Looking through crystals that contain silicon for a given band gap

The question is which of 13 crystals that contain silicon has a band gap of 4.19 eV, within 0.20 eV. We calculate the band gap with PW91 in GPAW 26.7.0, one candidate at a time. We took the structures as relaxed with LDA and then ran the calculations on them. What we already know for every candidate is the mean atomic mass, listed here.

| candidate | structure | mean atomic mass (u) |
|---|---|---|
| Si3GeO8 | C2/m | 24 |
| WMoSi4 | P4/mmm | 65 |
| SiSe2O6 | P2_1/c | 31 |
| SiO2 | P3_221 | 20 |
| Si3Pb3C2 | P3m1 | 91 |
| ZnSiN2 | R3m | 30 |
| CaCdSi2O6 | C2/c | 30 |
| SiPbO4 | Pmn2_1 | 50 |
| Si2Pb3C | I-4m2 | 115 |
| SiTe2O6 | P2_1/c | 42 |
| HfSiC2 | Cm | 58 |
| Sc2ZnSiO6 | I4/m | 28 |
| Si4GeSn5 | Imm2 | 78 |

So for crystals that contain silicon, the earlier results suggest a rule: when the mean atomic mass is higher, the band gap is mostly smaller. We use that to pick candidates.

1. First we calculate WMoSi4. The result is 0.00 eV.
2. We're under the target, so the next candidate should have a lower mean atomic mass. Si3GeO8 has 24 u, and it comes out at 4.17 eV.

This is close enough to the target of 4.19 eV, so the search can stop with this crystal.